The question is at which pressure the lattice parameter c of La2GeI2 (R-3m) reaches 31.37 Å, within 0.10 Å. Calculations with rev-vdW-DF2 in VASP answer it. The calculations cover only the settings 0, 2, 4, 6 and 8 GPa.

The first run, at 6 GPa, gives 30.53 Å.

The result so far is too low. Since pressure usually shortens the lattice parameters, the next setting is 4 GPa. It gives 30.85 Å.

By a linear estimate from the last two runs, the target lies at about 0.8 GPa. The next run is at 0 GPa, the closest setting. It gives 32.37 Å.

A linear estimate from the last two runs puts the target near 2.6 GPa. The closest available setting is 2 GPa, which gives 31.36 Å.

That is within the tolerance, so no further run is needed.